The aim here is to find at which biaxial strain in the (10-10) plane the strain normal to the plane of Si3Ge (P3m1) comes to -0.415 %, within 0.090 %. I answer this with PBE calculations in GPAW. Calculations can be carried out only at the following settings: -2, -1, +1 and +2 %.

I began at +2 % and obtained -0.816 %. It is known that a crystal that is stretched in a plane usually gets thinner across it. As my value so far was too low, I moved to -1 %, where the calculation gave 0.451 %.

The last two runs, joined by a straight line, point to about +1.1 %. At +1 %, the closest available setting, I obtained -0.423 %. With this value inside the tolerance, I stopped the search after three runs in total.